Strain along [010] under uniaxial stress as a handle on the volume per atom of Na4SiO4 (P-1)

Let's find, for Na4SiO4 (P-1), the strain along [010] under uniaxial stress at which the volume per atom is 13.107 Å³, allowing 0.010 Å³ either way. The calculations are done with PBE in Quantum ESPRESSO. Here the choice is fixed in advance: a run is possible at -3, -2, -1 and 0 % and at no other setting.

The first run, at -1 %, gives 13.237 Å³. With the value too high, and given that stretching a crystal usually gives it more volume, the next setting to try is -2 %. It gives 13.170 Å³.

From a linear estimate based on the last two runs, the target should be near -2.9 %, so the next run is at -3 %, the nearest available, giving 13.105 Å³. Close enough to 13.107 Å³, and the search ends after three runs.

Putting it all together, this table has each run in sequence, first to last.

| strain (%) | volume per atom (Å³) |
|---|---|
| -1 | 13.237 |
| -2 | 13.170 |
| -3 | 13.105 |